### Searching sheets that contain selenium for a crystal of given effective hole mass

Goal: find, among 14 sheets that contain selenium, one with an effective hole mass of 0.508 mₑ (±0.100 mₑ). Each candidate is calculated in turn with PBE in GPAW.

The band gap of every candidate is already known from previous calculations:

```
candidate       band gap (eV)
Ge6SnPbSe5S3            1.048
AlGaIn2Se4              1.616
Zr2TiSe2S4              0.427
YInSe2Cl2               2.456
Ge2SnSb6Te6Se6          0.466
Mg2SiSe6S               1.386
Ga2In6Se5S3             1.546
HfSn2Se3S3              0.452
Hf2TiSe2S4              0.388
Ge3Pb5Se8               1.174
Zr2PtSe3S3              0.663
Hf2TiSeS5               0.448
ZrSn2Se3S3              0.420
Ge5Pb3Se5S3             0.805
```

The choice uses a trend from earlier results for sheets that contain selenium: where the band gap is larger, the effective hole mass is mostly larger too. I started with HfSn2Se3S3. Its effective hole mass comes out as 0.228 mₑ. As the value fell short of the target, Zr2PtSe3S3, whose band gap is larger at 0.663 eV, was calculated next and gave 0.301 mₑ. A straight line through the last two results puts the target at a band gap of about 1.261 eV. Closest among those left is Ge3Pb5Se8 (1.174 eV), which gives 0.289 mₑ. The result of Ge3Pb5Se8 moved away from the target, so the band gap is only part of the picture. As the value fell short of the target, Mg2SiSe6S, whose band gap is larger at 1.386 eV, was calculated next and gave 0.572 mₑ. This crystal fits, so the search stops.